# Locating the biaxial strain in the (001) plane at which LaCuSeO (P4/nmm) reaches a target static permittivity

LaCuSeO (P4/nmm): the biaxial strain in the (001) plane is sought at which the static permittivity equals 21.50 within 0.30. Runs use PBE in VASP 6.6.1. Runs are available only at -2, -1, 0, +1 and +2 %.

The first run, at 0 %, gives 23.13. This is above the target. To find which way to go, a second run follows at +2 %. It gives 26.38. By a linear estimate the target lies at about −1.0 %. The next run is at the nearest available setting, −1 %: 21.61. This meets the target. Result: −1 %, 21.61, after three runs.

The following table lists each of the runs above in the order in which they were carried out.

```
strain (%)  static relative permittivity
0                                  23.13
2                                  26.38
−1                                 21.61
```